## The mean nearest-neighbour distance of LaAgO2 (R-3m) as a function of pressure

The aim of this series is to determine at which pressure the mean nearest-neighbour distance of LaAgO2 (R-3m) reaches 2.0635 Å, within 0.0030 Å. Calculations with PBEsol in VASP are used to answer this. Runs are possible at 0, 2.5, 5 and 10 GPa and at no other settings.

The initial run was made at 0 GPa and produced 2.1151 Å. The value obtained so far is too high. Since pressure usually brings the atoms closer together, the next run was made at 5 GPa, which gives 2.0874 Å. A straight line through the last two runs reaches the target at about 9.3 GPa. The nearest available setting is 10 GPa, which gave 2.0643 Å. The tolerance is met, and the search is accordingly closed.